We seek the share of Zn replaced by Be at which Zn2CdHgS4 (P3m1) has a lattice parameter c of 13.2148 Å. A deviation of 0.0100 Å is accepted. The lattice parameter c is calculated with r2SCAN, using VASP 6.6.1. Runs are possible at 0, 33.3, 50, 83.3 and 100 %, and at no other setting.

A first calculation at 83.3 % yields 12.9724 Å. So far the value is too low. To learn which way to go, we calculate at 100 % as well. This gives 12.9191 Å.

Drawing a straight line through the last two points, we expect the target near 7 %. The run at 0 %, the nearest setting, gives 13.2181 Å. This lies within the tolerance of the target, so the search ends.